Task: among 8 crystals that contain scandium, find one with a bulk modulus of 90.48 GPa, within 5.00 GPa. Method: PET-MAD-S 1.6. Program: UPET. One candidate per run. Earlier calculations give the mean nearest-neighbour distance of each candidate. The table lists them.

\begin{tabular}{lr}
\hline
candidate & mean nearest-neighbour distance (Å) \\
\hline
ScHfB2 (Pmc2\_1) & 2.153 \\
Sc3BN4 (I4/mmm) & 1.893 \\
YScIn2N4 (Pmm2) & 2.299 \\
YScAl3GaN6 (C2) & 2.052 \\
Sc4Te3Se (C2/m) & 2.824 \\
ScCuSeS (Pmm2) & 2.379 \\
YSc3Cu4 (Im-3m) & 2.858 \\
Th3ScAs4 (Pm-3m) & 2.958 \\
\hline
\end{tabular}

Earlier results for crystals that contain scandium show a trend. Those with a larger mean nearest-neighbour distance mostly have a lower bulk modulus. This guides the choice of candidates.

The first candidate, YScIn2N4, gives 182.15 GPa. The last result is too high, so the search moves to a larger mean nearest-neighbour distance. Th3ScAs4 (2.958 Å) gives 91.94 GPa. It matches 90.48 GPa within the tolerance. The search ends with this crystal.